# Search over biaxial strain in the (0001) plane for a target in-plane stress in CdCN2 (R-3m)

For CdCN2 (R-3m), runs with r2SCAN+D3(BJ)-ATM in the unnamed plane-wave code search for the biaxial strain in the (0001) plane that brings the in-plane stress to −1.4 GPa, within 0.1 GPa. Runs are possible only at -1, -0.5, +0.5 and +1 %.

The search begins at +1 %, with a result of 1.3 GPa. The value so far is too high. Since more stretching needs more tensile stress, the next run moves to +0.5 %, which gives 0.7 GPa.

A straight line through the last two runs reaches the target at about −1.25 %. The nearest available setting, −1 %, gives −1.4 GPa. The target of −1.4 GPa is met within the tolerance, and the search is complete after three runs.